The task is to find, among 15 crystals of three elements, a crystal whose mean nearest-neighbour distance is 2.401 Å, to within 0.030 Å. Each candidate is calculated in turn with PET-OMat-S+D3(BJ) in UPET 0.3.1.

We start from the mean atomic mass, which is known for all candidates. It is listed here:

```
candidate,structure,mean atomic mass (u)
Al2Ga3As5,Imm2,63.77
BaReH9,P6_3/mmc,30.24
Ga8Se5S3,Pm,65.55
Li7BiO6,R3,25.25
Mg2AsI,R3m,62.61
Sn2Se3S,P-3m1,84.40
Bi3As5Te6,Pm,126.22
BaTi2O5,C2,39.13
TaNO,P2_1/c,70.32
GaIn2As3,Cmc2_1,87.35
In5AsP4,Imm2,77.29
CuSbCl4,C2/m,54.52
ScAl3N4,Cm,22.74
Al2AsP,P-4m2,39.96
MoTeS,R3m,85.20
```

In earlier results for crystals of three elements, the mean atomic mass and the mean nearest-neighbour distance have mostly risen together, so that a higher mean atomic mass usually means a larger mean nearest-neighbour distance. We follow this pattern when choosing the next candidate. The first candidate is BaTi2O5, with a mean nearest-neighbour distance of 1.959 Å. That is too low, so the next candidate should have a higher mean atomic mass: In5AsP4, at 77.29 u. It gives 2.559 Å. A straight line through the last two results puts the target at a mean atomic mass of about 67.24 u. Of the remaining candidates, Ga8Se5S3 comes nearest, with 65.55 u, and gives 2.405 Å. With this result the search ends: this crystal is the one that was looked for.